The band gap of W3MoS8 (P-6m2) is to be brought to 0.86 eV, within 0.01 eV, by choosing the strain along [0001] under uniaxial stress. LDA calculations in Quantum ESPRESSO are used. The crystal structures had been relaxed with PBE+D3(BJ) before these calculations. Runs can be made at -1.2, 0, +1.2 and +2.4 % only.

The first run, at 0 %, gives 0.76 eV.

The value is too low. With only one run, the direction is unclear. A run at +2.4 % gives 0.88 eV.

Since the target lies between the values at 0 % and +2.4 %, the next setting is +1.2 %. It yields 0.82 eV.

Between the neighbouring settings +1.2 % and +2.4 %, the result crosses the target of 0.86 eV. Both results remain outside the tolerance. Of the two, +2.4 % comes closest, with 0.88 eV. By a straight line, the target would be reached at about +2.0 %.

A full list of the runs follows. The table keeps the order in which they were made.

```
strain (%)  band gap (eV)
0                    0.76
2.4                  0.88
1.2                  0.82
```